### Picking a crystal by its bulk modulus from among crystals that contain lead

Using MACE-MPA-0 in MACE, I searched 9 crystals that contain lead for a bulk modulus of 40.08 GPa, within 3.00 GPa, one calculation at a time. I started from earlier calculations, which provide the formation energy of every candidate, as listed below.

| candidate | formation energy (eV/atom) |
|---|---|
| InPbO3 (cubic perovskite) | -1.08 |
| SrSn2PbO6 (Amm2) | -1.95 |
| Cs4GePb3Br12 (Im-3m) | -1.40 |
| Si3Sn3Pb4 (Cm) | 0.23 |
| SrGe2PbO6 (Fm-3m) | -1.89 |
| TiNbPb2O6 (Pmm2) | -2.27 |
| Li4Au2SnPb (R3m) | -0.47 |
| CdPb2Se2S (Immm) | -0.53 |
| Pb5SeS4 (C2/m) | -0.55 |

Among crystals that contain lead, earlier results suggest that a higher formation energy mostly goes with a lower bulk modulus. That gave me a way to choose. The first candidate is CdPb2Se2S, and its bulk modulus comes out as 47.10 GPa. That is too high, so next comes a crystal with a higher formation energy: Li4Au2SnPb, with -0.47 eV/atom. It gives 51.15 GPa. That step with Li4Au2SnPb took me further from the target, which shows that the formation energy is not everything. The search goes on. Since the value is too high, I chose Si3Sn3Pb4, with a formation energy of 0.23 eV/atom, which is higher. The result is 39.54 GPa. This crystal fits the target of 40.08 GPa, and I stopped there after three runs.